The target is a volume per atom of 9.35 Å³ for Na5ReO6 (C2/m), within 0.20 Å³, and the setting to find is the share of Na replaced by Li. The runs used PBEsol in VASP 6.6.1. The setup allows runs at 0, 40, 80 and 100 % and at no other settings.

The first setting is 40 %. The result is 10.76 Å³. The value is too high. With only one run the direction is unknown, so I tried 0 %, which gives 12.01 Å³. The linear estimate from the last two runs is about 85 %. The closest setting available is 80 %, giving 9.33 Å³. This lies within the tolerance of the target, which ends the search.